**Setting the band gap of CdTe (zinc blende) by varying the thickness of a film with (110) faces**

The question is which thickness of a film with (110) faces gives CdTe (zinc blende) a band gap of 1.37 eV, with a tolerance of 0.04 eV. revPBE calculations in GPAW settle it. Geometries come from a prior relaxation with PBE. The available settings are 4.7, 7, 9.4 and 11.7 Å. No other setting can be run.

The first run, at 4.7 Å, gives 2.23 eV.

The first run used the setting at one end of the range, and its result was too high. Only settings on one side remain, so the next run used 7 Å, which gave 1.62 eV.

The last step went the right way but not far enough, so 9.4 Å comes next. It gives 1.54 eV.

Right direction, too small a step. The next run, at 11.7 Å, gives 1.39 eV.

Since the result is within the tolerance, the search ends.